This section records a search among 12 crystals of space group P6_3mc that contain oxygen for one with a volume per atom of 17.7 Å³, with a tolerance of 0.3 Å³. Candidates are calculated one after another with PBE+U using VASP.

The table below gives the known mean atomic mass of each candidate.

\begin{tabular}{lr}
\hline
candidate & mean atomic mass (u) \\
\hline
CsCrSe2O6 & 44 \\
ScMn3CuO8 & 31 \\
Na3Tl3CoO4 & 73 \\
Na3NiAg3O4 & 47 \\
Ba3VBO7 & 49 \\
Li2V3TeO8 & 30 \\
MgMnRu3O8 & 39 \\
ScCr3CuO8 & 30 \\
Tl6FeO4 & 122 \\
Sr3MnIr2O9 & 56 \\
FeAg6O4 & 70 \\
Ni4OF6 & 33 \\
\hline
\end{tabular}

Previous work on crystals of space group P6_3mc that contain oxygen shows that a higher mean atomic mass usually goes with a larger volume per atom. Within crystals of space group P6_3mc that contain oxygen, this serves as a guide when choosing which candidate to calculate.

1. First, Tl6FeO4 is calculated, giving a volume per atom of 27.3 Å³.
2. Since the result exceeds the target, FeAg6O4 is chosen next for its lower mean atomic mass of 70 u. Its value is 15.2 Å³.
3. Joining the last two results by a straight line gives a mean atomic mass of about 81 u for the target. Na3Tl3CoO4, with 73 u, is the closest of those remaining and gives 17.6 Å³.

Being within the tolerance, this crystal satisfies the search, and no further candidates are examined.